Let's find the biaxial strain in the (100) plane at which the mean nearest-neighbour distance of Ta2NbN3 (Pmc2_1) hits 2.093 Å, within 0.001 Å. We use VASP 6.6.1 with PBE for each run. The settings we can run are 0, +0.5, +1 and +1.5 %, and those are the only ones available to us.

A first run at 0 % gives 2.087 Å.
The result is too low. It helps to recall that stretching a crystal usually moves its atoms apart. Following that, we try +0.5 %, which gives 2.093 Å.
That is within the tolerance, and the search stops after two runs.